### Picking one of the crystals that contain gallium by its minimum direct gap

We search 12 crystals that contain gallium for one with a minimum direct gap of 2.02 eV, give or take 0.10 eV, running G0W0@PBE in VASP for one candidate at a time. We take structures that were relaxed beforehand with PBEsol, not with the method of these calculations.

Each candidate comes with a known mean atomic mass, as follows:

```
candidate  structure  mean atomic mass (u)
AlGa2InS6         R3                 47.36
Y2GaN3        I4/mmm                 48.26
YGaCu2O4       P-3m1                 43.71
GaInO3      P6_3/mmc                 46.51
Li2GaRhO4      P-3m1                 31.31
Al2GaN3         P3m1                 27.62
YAl2GaN4        P3m1                 33.58
GaAlN2        Pmc2_1                 31.18
AlGaInSb3         Cm                 96.13
ScGaIn2O6         R3                 44.03
YGa3N4          P3m1                 44.26
ScGaCu2O4      P-3m1                 38.22
```

For crystals that contain gallium, earlier results link a higher mean atomic mass to a smaller minimum direct gap in most cases. That guides which candidate comes next.

1. We begin the search at YGa3N4, which yields 2.54 eV.
2. We need a lower value and turn to AlGa2InS6, with a higher mean atomic mass of 47.36 u. It returns 1.98 eV.

That matches 2.02 eV, and the search ends with this crystal after two runs.